## Screening crystals that contain yttrium for a target value of the band gap

Among 11 crystals that contain yttrium, one is sought whose band gap equals 1.4 eV within 0.2 eV. The candidates are calculated one after the other with PBEsol in VASP 6.6.1. Earlier calculations give the following values of mean nearest-neighbour distance for the candidates.

```
candidate         structure  mean nearest-neighbour distance (Å)
YGaPb          half-Heusler                               2.9549
YAsO3                   R3m                               1.8887
YAlO3      cubic perovskite                               1.9905
RbYSn2O6              I-42m                               2.1662
Y3Cu2Au               P-3m1                               2.9413
YAl2InN4              P-42m                               1.9964
Y6AlGaN8               P3m1                               2.0445
YScAl2N4                 Pm                               1.9525
YMg2SbC              P4/mmm                               2.4425
Y2Ge2O7                C2/m                               1.8417
Lu2Y3AlO9              P31m                               2.0549
```

The choice is guided by earlier results for crystals that contain yttrium: where the mean nearest-neighbour distance is larger, the band gap mostly takes a smaller value. For YAsO3, the first candidate, the calculation gives 4.1 eV. As the value exceeds the target, the next candidate should have a larger mean nearest-neighbour distance. This is RbYSn2O6, at 2.1662 Å, which gives 1.5 eV. This lies within the tolerance, and the crystal is accordingly the one sought.